# Tuning the mean nearest-neighbour distance of HgSn2Pb2Te5 (P4mm) through the pressure

Which pressure brings the mean nearest-neighbour distance of HgSn2Pb2Te5 (P4mm) to 3.08 Å, give or take 0.01 Å? Runs with r2SCAN in VASP settle it. The available runs cover 0, 1, 2 and 4 GPa and nothing in between.

At 0 GPa, the first calculation yields 3.10 Å. It is known that pressure usually brings the atoms closer together. With the current value too high, the search moves to 1 GPa and obtains 3.08 Å. This is within tolerance, so 1 GPa is the answer, giving 3.08 Å after two runs.